Screening crystals of space group Fm-3m for a target degree of spin polarisation near the Fermi level

I am looking for a crystal among 8 crystals of space group Fm-3m whose degree of spin polarisation near the Fermi level is 12 %, give or take 2 %. Each candidate is calculated separately with HSE06 in the unnamed code. The table below gives the known mean atomic mass of each candidate.

\begin{tabular}{lr}
\hline
candidate & mean atomic mass (u) \\
\hline
CoPt7 & 178.06 \\
Fe7Co & 56.23 \\
Fe7Cu & 56.81 \\
Fe7Ru & 61.50 \\
TiCu7 & 61.59 \\
Fe7Ni & 56.20 \\
MnFe7 & 55.73 \\
KBaTi2O6 & 36.82 \\
\hline
\end{tabular}

Earlier results for crystals of space group Fm-3m show that those with a higher mean atomic mass mostly have a lower degree of spin polarisation near the Fermi level. This relation guides the choice among the candidates. First run: Fe7Cu, giving 55 %. Since the result is above the target, I picked a crystal with a higher mean atomic mass: CoPt7, at 178.06 u. It gives 13 %. This is the crystal I was looking for, so the search ends here.